Search among 10 crystals of space group I4mm for a volume per atom of 15.2 Å³ (tolerance 0.3 Å³). Each candidate run separately, LAK in VASP.

Known mean atomic mass for all candidates:

```json
[
  {"candidate": "SrPtSi3", "mean atomic mass (u)": 73},
  {"candidate": "ZrHfPb2O6", "mean atomic mass (u)": 78},
  {"candidate": "Ti3NbMoN5", "mean atomic mass (u)": 40},
  {"candidate": "TiCu2AgMo", "mean atomic mass (u)": 76},
  {"candidate": "HfTi3NbN5", "mean atomic mass (u)": 49},
  {"candidate": "Ti7C3N4", "mean atomic mass (u)": 31},
  {"candidate": "ZrSnPb2O6", "mean atomic mass (u)": 72},
  {"candidate": "WSiGe", "mean atomic mass (u)": 95},
  {"candidate": "SrPtGe3", "mean atomic mass (u)": 100},
  {"candidate": "VAlMo", "mean atomic mass (u)": 58}
]
```

The choice of candidates relies on earlier results for crystals of space group I4mm, in which a higher mean atomic mass has mostly come with a larger volume per atom.

The first candidate, SrPtGe3, gives 21.2 Å³. Above target. The next candidate, VAlMo, has a lower mean atomic mass of 58 u and returns 15.1 Å³. Accepted as the crystal looked for. Total: two runs.